The aim is to find, among 10 films that contain antimony, one whose ionisation energy equals 5.24 eV within 0.02 eV. Candidates are calculated one at a time with HSE03, using VASP. Prior to these calculations, the structures were relaxed with PBE.

For each candidate, the band gap from earlier calculations is given below.

| candidate | crystal structure | film | band gap (eV) |
|---|---|---|---|
| GaIn2SbAs2(010) | Imm2 | 6.5 Å | 0.7 |
| GaInSb2(11-20) | P3m1 | 4.5 Å | 1.8 |
| GaSb(110) | zinc blende | 13.2 Å | 0.9 |
| InSb(110) | zinc blende | 18.8 Å | 0.6 |
| Ga2SbP(110) | Pmn2_1 | 10.7 Å | 1.3 |
| AlInSbAs(11-20) | R3m | 8.8 Å | 1.4 |
| AlIn2Sb2As(11-20) | P3m1 | 9.0 Å | 1.3 |
| AlBSbAs(11-20) | R3m | 7.8 Å | 1.1 |
| AlGa2SbP2(11-20) | P3m1 | 4.1 Å | 2.3 |
| Ba3Cd2Sb4(010) | C2/m | 9.9 Å | 0.2 |

The choice of candidates follows a trend from earlier results for films that contain antimony: a larger band gap mostly comes with a higher ionisation energy.

1. The first candidate is GaInSb2(11-20), with a calculated ionisation energy of 5.37 eV.
2. Since the result exceeds the target, the next candidate has a smaller band gap. This is AlInSbAs(11-20) (1.4 eV), which gives 5.23 eV.

This crystal meets the target, and no further candidates are examined.